The density of crystals of space group Pn-3m and the search for a prescribed value

It is asked which of 13 crystals of space group Pn-3m has a density of 6.601 g/cm³, within 0.200 g/cm³. The density is calculated with PBE in VASP 6.6.1 for one candidate at a time. Values of the mean atomic mass, known beforehand for every candidate, are collected in the following table.

| candidate | mean atomic mass (u) |
|---|---|
| Si2Se | 45.05 |
| BeS2 | 24.38 |
| Ga2H | 46.82 |
| Ga2Si | 55.84 |
| Cd2S | 85.63 |
| KI2 | 97.63 |
| Nb2O | 67.27 |
| Y2Ga | 82.51 |
| Bi3As2 | 155.36 |
| MnSb2 | 99.49 |
| Li3O2 | 10.56 |
| Ti2Te | 74.44 |
| Ti2Si3 | 36.00 |

In earlier results for crystals of space group Pn-3m, the density mostly rises with the mean atomic mass, a higher mean atomic mass going with a higher density. This trend guides the selection.

1. As the first candidate, Y2Ga is taken. Its density comes out as 3.527 g/cm³.
2. The value is too low. The next candidate is therefore Bi3As2, whose mean atomic mass is higher, at 155.36 u, and for which 7.470 g/cm³ is obtained.
3. To lower the result, a crystal with a lower mean atomic mass is required, and MnSb2, with 99.49 u, is selected. It gives 5.913 g/cm³.

For a target of 6.601 g/cm³, the results and the rule of the search point to a mean atomic mass between 99.49 u and 155.36 u. None of the candidates not yet computed has a mean atomic mass in this range, and the search was therefore concluded after three runs. The closest result was that of MnSb2, at 5.913 g/cm³.